I had 8 films that contain germanium and wanted one with an ionisation energy of 4.69 eV, give or take 0.01 eV. Using PBEsol in GPAW, I calculated the ionisation energy for one candidate after another.

Earlier calculations already give the band gap of each candidate, and I have collected them in the table below.

```
candidate       crystal structure              film  band gap (eV)
GeTe(001)                  P4/nmm            17.7 Å          0.363
SiGe2Sn(11-20)                R3m   6.2 Å, H-capped          1.254
SiGeSn2(11-20)               P3m1   6.3 Å, H-capped          1.605
GeSe(11-20)                   R3m            21.5 Å          0.399
Na2ZnGeO4(010)             C222_1             7.7 Å          2.400
SiGe3(11-20)                 P3m1   7.9 Å, H-capped          1.369
SiGe2Pb(11-20)               P3m1             4.2 Å          0.368
SiGe(001)                    C2/m  20.1 Å, H-capped          0.668
```

Earlier results offer a useful hint for films that contain germanium. Those with a larger band gap mostly also have a higher ionisation energy, so I chose with that in mind.

I began with SiGe(001) and got 4.56 eV. The result is below the target, so I picked SiGe2Sn(11-20), whose band gap is larger at 1.254 eV. It gives 4.67 eV. By a straight line through the last two points, the target should lie at a band gap near 1.361 eV. I chose SiGe3(11-20) (1.369 eV) and got 4.69 eV. That meets the target of 4.69 eV, so this crystal is the one.